This memo covers a search through 12 crystals of space group P2/m for a maximum zone-centre phonon frequency without LO shift of 338 cm⁻¹, with a tolerance of 20 cm⁻¹. I run r2SCAN+D3(BJ) calculations in the unnamed code on one candidate at a time.

The candidates and their volumes per atom, taken from earlier calculations, are listed below.

| candidate | volume per atom (Å³) |
|---|---|
| YSc2InN4 | 12.4 |
| Bi4Te4SeS | 32.4 |
| SiSeS | 19.9 |
| GeSeS | 21.4 |
| Sb4Te4SeS | 30.4 |
| SiGeSn2O8 | 10.2 |
| ZrSnS4 | 23.1 |
| ZrSeS | 24.2 |
| As4Te4SeS | 26.0 |
| NaScZn4N4 | 11.2 |
| SnSeS | 24.7 |
| BiSbTe3 | 33.9 |

Earlier results for crystals of space group P2/m show that those with a larger volume per atom mostly have a lower maximum zone-centre phonon frequency without LO shift. This relation guides the choice among the candidates. I began with SiSeS. Its maximum zone-centre phonon frequency without LO shift comes out as 528 cm⁻¹. That is too high, so the next candidate should have a larger volume per atom. I chose As4Te4SeS, whose volume per atom is 26.0 Å³. It gives 229 cm⁻¹. A linear estimate from the last two results points to a volume per atom near 23.8 Å³. The closest remaining crystal is ZrSeS, at 24.2 Å³, which gives 319 cm⁻¹. This crystal meets the criterion, so I stopped after three runs.